### Finding the number of layers that gives HgI2 (P4_2/nmc) a target ionisation energy

The question here is at which number of layers the ionisation energy of HgI2 (P4_2/nmc) reaches 6.592 eV, within 0.004 eV, and we answer it with HSE06@PBE calculations in GPAW. Structure relaxation was done separately with r2SCAN+D3(BJ) before the calculations shown here. Only the settings 1, 2, 3 and 5 layers are available for runs, so the search is limited to these.

At 5 layers, the first calculation yields 6.564 eV. Since the extreme setting we began with gave a value that was too low, the search could only proceed in one direction. Running 2 layers next gave 6.603 eV. The target now lies between the results at 2 layers and 5 layers, so the next run is at 3 layers, between the two. It gives 6.592 eV. The result is within the tolerance, which completes the search after three runs.